Our task is to find, among 11 crystals that contain tellurium, a crystal whose volume per atom is 26.41 Å³, within 0.50 Å³. Each candidate is calculated in turn with MACE-MPA-0, using MACE.

We start from the mean atomic mass of the candidates, known in advance and given in the following table.

```
candidate          mean atomic mass (u)
AgInTe2 (P-42_1m)                 119.5
Mg6TeSe5 (P31m)                    55.7
Pb2TeSe (Pm)                      155.2
Sb3As5Te6 (Pm)                    107.5
Mn3CoTe4 (C2/m)                    91.8
Lu2Te3 (R-3c)                     146.5
MgPb2TeSe2 (Immm)                 120.7
ReMoTe2S2 (Imm2)                  100.2
AgInTe2 (P3m1)                    119.5
Zn3SnTe4 (P4/mmm)                 103.2
NaTe2O6 (Fd-3m)                    41.6
```

Earlier results for crystals that contain tellurium show that those with a higher mean atomic mass mostly have a larger volume per atom. We use this to guide the choice. We begin with Pb2TeSe, for which the calculation gives 32.84 Å³. This is too high, so we turn to a crystal with a lower mean atomic mass: AgInTe2 (P-42_1m), whose mean atomic mass is 119.5 u. It gives 29.67 Å³. The last two results, joined by a straight line, reach the target at a mean atomic mass of roughly 82.8 u. Mn3CoTe4, with 91.8 u, is the nearest candidate left, and its result is 21.65 Å³. A linear estimate from the last two results points to a mean atomic mass of about 108.2 u. Of those left, Sb3As5Te6 is nearest at 107.5 u. It gives 28.78 Å³. By a straight-line estimate, we want a mean atomic mass of about 102.3 u. The remaining candidate closest to this is Zn3SnTe4, at 103.2 u, and it gives 26.37 Å³. This is the crystal we were looking for, and the search ends here after five runs.